Finding the pressure that gives Te (P3_121) a chosen volume per atom

We seek the pressure at which Te (P3_121) has a volume per atom of 29.2 Å³, to within 0.2 Å³, and determine it with PET-OMat-S+D3(BJ) calculations in UPET. Only a discrete set of settings can be examined here, namely 0, 1.5, 3 and 4.5 GPa.

Starting at 0 GPa, we find 32.7 Å³.

It helps here to recall that pressure lowers the volume per atom. The value obtained so far is too high, so the next run uses 3 GPa, on the side this indicates, and yields 29.9 Å³.

The direction was right but the distance too small. The next run, at 4.5 GPa, gives 29.1 Å³.

At 4.5 GPa we obtain 29.1 Å³, which meets the target of 29.2 Å³. The search took three runs.

All runs discussed so far are collected in the following table, in the order in which they were carried out.

| pressure (GPa) | volume per atom (Å³) |
|---|---|
| 0 | 32.7 |
| 3 | 29.9 |
| 4.5 | 29.1 |